Here the question is which of 11 crystals that contain niobium reaches an elastic constant C33 of 354 GPa within 30 GPa, answered by calculating one candidate at a time with LDA in VASP 6.6.1. For reference, the table below lists the mean nearest-neighbour distance of all candidates, taken from earlier calculations.

<table>
<tr><th>candidate</th><th>structure</th><th>mean nearest-neighbour distance (Å)</th></tr>
<tr><td>Ba2TiNbS6</td><td>P-3m1</td><td>2.602</td></tr>
<tr><td>TaNbC2</td><td>P4/mmm</td><td>2.208</td></tr>
<tr><td>NbAs</td><td>I4_1md</td><td>2.591</td></tr>
<tr><td>Na2TaNbO6</td><td>R3</td><td>2.002</td></tr>
<tr><td>SrNbTeO2</td><td>P4/mmm</td><td>2.373</td></tr>
<tr><td>Ta2NbN3</td><td>R32</td><td>2.202</td></tr>
<tr><td>TaNbN2</td><td>P-6m2</td><td>2.204</td></tr>
<tr><td>SrNbSeO2</td><td>P4/mmm</td><td>2.296</td></tr>
<tr><td>CaNbSO2</td><td>P4/mmm</td><td>2.228</td></tr>
<tr><td>NbO2</td><td>rutile</td><td>2.000</td></tr>
<tr><td>NbSiC2</td><td>P6_3mc</td><td>1.944</td></tr>
</table>

Earlier results for crystals that contain niobium show that those with a larger mean nearest-neighbour distance mostly have a lower elastic constant C33. This trend guided the choice of candidates.

To begin, SrNbTeO2 is taken, giving an elastic constant C33 of 173 GPa. Below target. Next is CaNbSO2, chosen for its smaller mean nearest-neighbour distance (2.228 Å), with the result 241 GPa. A straight line through the last two results puts the target at a mean nearest-neighbour distance of about 1.987 Å. Of the remaining candidates, NbO2 comes nearest (2.000 Å) and gives 362 GPa. The search thus ends with this crystal, which meets the target within the tolerance.